A target substitution energy and where to find it among point defects in crystals that contain gallium

Which of these 10 point defects in crystals that contain gallium has a substitution energy of 1.060 eV, within 0.080 eV? The substitution energy is calculated for one candidate at a time with PBEsol in VASP 6.6.1.

From earlier calculations, we already know the distance to the site's neighbours of every candidate. The table lists them.

```
candidate,crystal structure,defect,mean distance to neighbours (Å)
Al2GaP3,Imm2,"Si-doped, cell of 30 atoms",2.40
GaAs,zinc blende,"Bi-doped, cell of 32 atoms",2.65
Al3Ga3In2N8,Pm,"Ge-doped, cell of 32 atoms",1.93
AlGa3In4N8,P3m1,"Sn-doped, cell of 48 atoms",2.07
AlGaInP3,Imm2,"Ge-doped, cell of 30 atoms",2.51
GaBi,zinc blende,"Ge-doped, cell of 32 atoms",2.78
CaGaAgSb2,P3m1,"Lu-doped, cell of 30 atoms",3.41
GaP,wurtzite,"Hg-doped, cell of 36 atoms",2.48
GaInO3,R32,"Zn-doped, cell of 40 atoms",2.14
GaCuSe2,P3m1,"Sn-doped, cell of 36 atoms",2.90
```

Earlier results for point defects in crystals that contain gallium show that those with a larger distance to the site's neighbours mostly have a lower substitution energy. We use this to choose the next candidate.

First up is Ge-doped Al3Ga3In2N8, with a substitution energy of 3.515 eV. The result is too high. We move to Ge-doped GaBi, whose distance to the site's neighbours is larger at 2.78 Å, and get 0.564 eV. The linear estimate is a distance to the site's neighbours of about 2.64 Å. Bi-doped GaAs, whose distance to the site's neighbours is 2.65 Å, comes nearest and gives 1.108 eV. Found it after three runs. The search ends.